# Selecting from films that contain tellurium by electron affinity

We search 10 films that contain tellurium for one with an electron affinity of 3.903 eV to within 0.090 eV, running HSE06@PBE calculations in GPAW 26.7.0 one candidate at a time. The geometries used here come from an earlier relaxation with PBE.

For each candidate, the band gap is known from earlier calculations and appears below.

| candidate | crystal structure | film | band gap (eV) |
|---|---|---|---|
| GaInTeSe(100) | C2 | 12.7 Å | 1.26 |
| Li6TeO6(10-11) | R-3 | 15.0 Å | 4.36 |
| Zn2TeSe(11-20) | P3m1 | 4.2 Å | 3.51 |
| Ge2SnTe3(010) | Cm | 4.3 Å | 0.96 |
| Na2Ag4Te3(110) | – | 8 Å, Ag at the surface | 0.95 |
| HfGeTe4(110) | Cmc2_1 | 11.5 Å | 0.96 |
| K4Na2Te3(110) | – | 8 Å, K at the surface | 2.45 |
| ZnCdHgTe3(010) | Imm2 | 11.4 Å | 1.56 |
| Cd2TeSe(11-20) | P3m1 | 6.8 Å | 2.32 |
| Mg3Te2S(10-10) | – | 12 Å, S at the surface | 3.10 |

For films that contain tellurium, earlier results suggest a simple guide: a larger band gap usually comes with a smaller electron affinity.

1. Our first calculation is for HfGeTe4(110), and it gives an electron affinity of 4.102 eV.
2. That is too high, so the next candidate should have a larger band gap: GaInTeSe(100), with 1.26 eV. It gives 4.150 eV.
3. This time the rule of thumb fails: GaInTeSe(100) takes us further from the target, which shows that the band gap alone does not decide the outcome. We continue. We need to come down, so we try a larger band gap: ZnCdHgTe3(010) at 1.56 eV, which gives 3.949 eV.

That lies close enough to 3.903 eV, so this is the crystal the search was meant to find.